The target is a net spin moment per atom of 1.179 μB, with a tolerance of 0.070 μB. There are 12 films with (100) faces to choose from. We calculate them one at a time, with r2SCAN in the unnamed code. The structures used here were not relaxed with the same method. They were relaxed beforehand with PBEsol. The next table shows one known value per candidate. It is the density of states near the Fermi level, taken from earlier calculations.

| candidate | crystal structure | film | DOS within 0.2 eV of the Fermi level (states/eV per atom) |
|---|---|---|---|
| Fe3NiRu(100) | – | 12 Å, Ru at the surface | 0.738 |
| Sr2HfRuO6(100) | I4/m | 11.2 Å | 0.154 |
| TiNbO4(100) | I-4m2 | 5.9 Å | 0.284 |
| MnCoTeC(100) | Pmn2_1 | 8.8 Å | 0.423 |
| CoNiRh2(100) | – | 8 Å, Ni at the surface | 0.868 |
| YMnAl(100) | P4/nmm | 8.4 Å | 0.788 |
| MnCo2WP2(100) | Pmn2_1 | 7.1 Å | 0.691 |
| Co3B(100) | Pnma | 7.6 Å | 0.767 |
| FeNi(100) | C2 | 4.0 Å | 0.685 |
| Co3Ru3Si3Ge2Pb(100) | – | 14 Å, Pb at the surface | 0.469 |
| Mn5Fe3Os2B10(100) | – | 7 Å, Os at the surface | 0.463 |
| FeCoB2(100) | I-4m2 | 5.8 Å | 0.540 |

For films with (100) faces, a higher density of states near the Fermi level mostly goes with a larger net spin moment per atom. Earlier results show this. It helps us pick the next candidate.

The first candidate is Co3B(100). Its net spin moment per atom comes out as 1.088 μB. The target is higher than this. We move to a crystal with a higher density of states near the Fermi level. That is YMnAl(100), at 0.788 states/eV per atom. The result is 0.965 μB. This step did not help. The result for YMnAl(100) went the wrong way. The density of states near the Fermi level is only a rough guide. So we keep searching. As the result falls short of the target, CoNiRh2(100), with a higher density of states near the Fermi level of 0.868 states/eV per atom, is calculated next and gives 1.209 μB. This crystal is the one we wanted. The search ends after three runs.